Calculations with r2SCAN in the unnamed plane-wave code were used to find the biaxial strain in the (110) plane that brought the minimum direct gap of SrF2 (fluorite) to 7.66 eV, within 0.01 eV. We could run the calculations at -0.5, 0, +0.5 and +1 %, and at no other settings.

The series began at 0 %, with a result of 7.70 eV. Since the value was too high and one run gave no direction, the next run was placed at +0.5 %. Result: 7.66 eV. That met the target within the tolerance. The search was closed after two runs.